We want the share of Pb replaced by Zn at which PbSe (rock salt) has an extinction coefficient at 193 nm of 1.56, give or take 0.04. To find it we run EV93 calculations with VASP. The crystal structures were relaxed beforehand with r2SCAN, and these calculations start from those structures. What we have to work with is a fixed set of settings, namely 0, 25, 50, 75 and 100 %.

Beginning at 100 %, the result is 2.25.

The first run lay at the limit of the available settings, and its value is too high. Of the settings left, 50 % is taken next. The result is 1.66.

That moved the right way but not far enough, so we go further, to 0 %, and get 1.30.

Following a straight line through the last two results lands us near 36 %. Running at the closest setting, 25 %, we get 1.56.

So we have hit the target of 1.56 within the tolerance, and it took four runs in total.

Putting it all in one place, the table shows the runs from above in the same order as they were carried out.

| share replaced (%) | extinction coefficient at 193 nm |
|---|---|
| 100 | 2.25 |
| 50 | 1.66 |
| 0 | 1.30 |
| 25 | 1.56 |